Which biaxial strain in its plane gives Sb2Te2Se (single layer) a maximum zone-centre phonon frequency without LO shift of 166.89 cm⁻¹? A result within 0.90 cm⁻¹ counts as a hit. Runs are made with r2SCAN in the unnamed plane-wave code. Only a fixed set of settings is available. These are 0, +1.2, +2.4 and +4.8 %.

At 0 %, the first run gives 185.35 cm⁻¹. The first run used the setting at one end of the range, and its result was too high. Only settings on one side of it are left. The next run uses +1.2 %. It gives 180.85 cm⁻¹. A linear estimate from the last two runs points to about +4.9 %. We take the nearest setting, +4.8 %. The result is 167.10 cm⁻¹. This result matches 166.89 cm⁻¹ within the tolerance. So the search is complete.